Here it is shown how one of 9 crystals of space group Cm can be found with a density within 0.080 g/cm³ of 4.742 g/cm³. Each calculation is made with MS2 in VASP and covers a single candidate.

The following table lists the mean atomic mass of each candidate, which is already known.

```
candidate   mean atomic mass (u)
Mg5PbSe3S3                  55.2
In3PN2                      67.2
AlGa5P2N4                   41.1
Al3SbAsP                    51.4
In3SbAsP                    95.4
YSc3AlN5                    32.1
Sc3AlGaN5                   30.2
In2SbAs                    106.6
Ga3SbAsP                    72.8
```

Earlier results for crystals of space group Cm show that those with a higher mean atomic mass mostly have a higher density. This is used to guide the choice of the next candidate.

A value of 5.392 g/cm³ is obtained for In3SbAsP, the first candidate.

The value is too high. The next candidate is therefore In3PN2, whose mean atomic mass of 67.2 u is lower, and 6.002 g/cm³ is found for it.

For In3PN2, the result moved away from the target rather than towards it. It can be seen that mean atomic mass is not the only thing that matters. The search is therefore carried on. A lower mean atomic mass should bring the value down, so Sc3AlGaN5 is chosen, with 30.2 u. Its result is 4.785 g/cm³.

Since the result is close enough to the target, 4.742 g/cm³, this crystal is taken as the answer.